Among 10 crystals that contain indium, one with a mean nearest-neighbour distance of 2.79 Å, within 0.03 Å, was sought. Each candidate was calculated in turn with PET-MAD-S 1.6 in UPET 0.3.1. Each candidate's mean atomic mass was known beforehand, as listed here.

```
candidate            mean atomic mass (u)
InPb (R-3m)                        161.01
Zn2InAgSe4 (I-42m)                  83.67
K2InBO4 (F-43m)                     33.48
AlIn2B3As6 (Cm)                     61.55
In3AuSb2Te2 (P-4m2)                130.02
In4SbAsP2 (Cm)                      89.74
In2PN (P-4m2)                       68.66
AlGaIn2Sb4 (Pmm2)                  101.67
ScAlIn2N4 (I-42m)                   44.70
Al3GaInN5 (R3m)                     33.55
```

The choice of the next candidate was guided by earlier results for crystals that contain indium: in these, a higher mean atomic mass was mostly found together with a larger mean nearest-neighbour distance.

The first calculation, for AlGaIn2Sb4, gave a mean nearest-neighbour distance of 2.72 Å. The result was below the target, and the next candidate was chosen with a higher mean atomic mass. This was In3AuSb2Te2 (130.02 u), which gave 2.79 Å. The search ended here, since this crystal was the one being looked for.